The task was to determine the biaxial strain in the (001) plane that brings the volume per atom of Pd (fcc) to 14.799 Å³ within 0.010 Å³. I used MEAM in LAMMPS 22 Jul 2025 for this. Runs are possible only at the following settings: -2, -1, 0, +1 and +2 %.

The first run, at 0 %, gave 14.706 Å³. It is known that stretching a crystal usually gives it more volume. As the value was too low, the next run used +1 %, and the result was 14.776 Å³. This was a step in the right direction but not a sufficient one, so I went on to +2 %. It gave 14.840 Å³. The target of 14.799 Å³ falls between the results for the neighbouring settings +1 % and +2 %. Since neither result is within the tolerance, no setting qualifies. The best available is +1 %, with 14.776 Å³, and a linear estimate between the two results gives about +1.4 %.